# Strain along [110] under uniaxial stress as a handle on the mean nearest-neighbour distance of Si5Ge3 (P-43m)

What we want is the strain along [110] under uniaxial stress at which Si5Ge3 (P-43m) has a mean nearest-neighbour distance of 2.366 Å, give or take 0.001 Å. To find it, we run r2SCAN calculations in GPAW 26.7.0. Here the choice is fixed in advance: a run is possible at -2.25, -1.5, -0.75 and 0 % and at no other setting.

The first run, at -0.75 %, gives 2.377 Å. With the value too high, and given that stretching a crystal usually moves its atoms apart, the next setting to try is -1.5 %. It gives 2.372 Å.

A linear estimate from the last two runs points to about -2.40 %. Taking the nearest available setting, -2.25 %, we get 2.367 Å. So we are within the tolerance of the target and can stop here.